At what share of In replaced by Al does the lattice parameter b of In2AsP (Cm) reach 7.3001 Å, within 0.0300 Å? We answer this with PBE calculations in VASP 6.6.1. Only a fixed set of settings can be run: 0, 25, 62.5, 75 and 100 %.

At 75 %, the first run gives 7.0155 Å.

Too low. We do not yet know which way the setting should move. A second run at 62.5 % gives 7.0801 Å.

Using a straight line through the last two runs, we expect the target near 20 %. The closest setting is 25 %, and it gives 7.2805 Å.

At 25 %, the value is 7.2805 Å. That meets the target of 7.3001 Å. It took three runs.

The following table sums up the runs. Rows follow the order in which they were made.

| share replaced (%) | b (Å) |
|---|---|
| 75 | 7.0155 |
| 62.5 | 7.0801 |
| 25 | 7.2805 |